# Which biaxial strain in the (001) plane gives MnGe3Se2S2 (Imm2) the wanted volume per atom

I looked for the biaxial strain in the (001) plane at which the volume per atom of MnGe3Se2S2 (Imm2) comes to 21.844 Å³, within 0.100 Å³, using PBE in VASP. We can only run the calculations at -3, -1.5, 0, +1.5 and +3 %.

I started at +1.5 %, which gives 21.332 Å³. The value so far is too low. Since stretching a crystal usually gives it more volume, the next run was +3 %, which gave 21.894 Å³. This meets the target of 21.844 Å³ within the tolerance, and the search stops after two runs.